**A crystal with a specified minimum direct gap from among crystals of space group R-3m**

To find a crystal among 10 crystals of space group R-3m with a minimum direct gap of 0.72 eV (within 0.10 eV), candidates were calculated one after another at the SCAN level using VASP. All calculations were carried out on structures that had been relaxed beforehand using PBE. The table below gives the known mean atomic mass for all candidates.

```
candidate	mean atomic mass (u)
Cs4PdPtF12	58.95
SiGeO4	27.45
CaGa2P2	48.29
ZnPb3S4	101.90
AgSbS2	73.44
HfSiO4	45.10
MgSiN2	20.10
KBiO2	70.02
TiSiO4	23.32
ZrSiO4	30.55
```

Earlier results for crystals of space group R-3m show that those with a higher mean atomic mass mostly have a smaller minimum direct gap. This guides the choice among the candidates.

For the first candidate, TiSiO4, the calculation gives 3.63 eV. With the result above the target, we turned to KBiO2, whose mean atomic mass of 70.02 u is higher, and found 1.87 eV. A linear estimate from the last two results places the target near a mean atomic mass of 100.53 u. The closest remaining candidate is ZnPb3S4, with 101.90 u. It gives 0.78 eV. Since this lies within the tolerance, this crystal is the one that was looked for, and three runs were needed in all.